The aim is to identify which of 12 crystals that contain bismuth has a density of 5.379 g/cm³, within 0.200 g/cm³. The density is calculated for one candidate at a time, using PBE in GPAW.

The mean atomic mass is already known for each candidate and is listed in the following table.

```
candidate      structure  mean atomic mass (u)
Mn2CuBiTe4            Cm                111.60
Bi2O3              P-3m1                 93.19
NaBiTe2             R-3m                121.79
Na2Sr6BiSbO12        R-3                 49.75
CaMg2Bi2           P-3m1                101.33
Pd3BiSbSe2          C2/m                115.42
NaBiP2Se6           P2_1                 76.77
Ga4BiSb3            Amm2                106.64
GeBi2Te2Se2         Pmm2                129.10
GeBi2Te2S2          Imm2                115.70
Na4Bi3SbSe8         R-3m                 92.03
PbBi           CsCl type                208.09
```

Among crystals that contain bismuth, a higher mean atomic mass has mostly been found together with a higher density in earlier results, and the search is directed accordingly.

1. The first candidate is Pd3BiSbSe2, whose density comes out as 8.736 g/cm³.
2. As the result is too high, a candidate with a lower mean atomic mass is taken next. For Na2Sr6BiSbO12 (49.75 u), the calculation gives 5.367 g/cm³.

This is the crystal that was sought, and the search concludes here.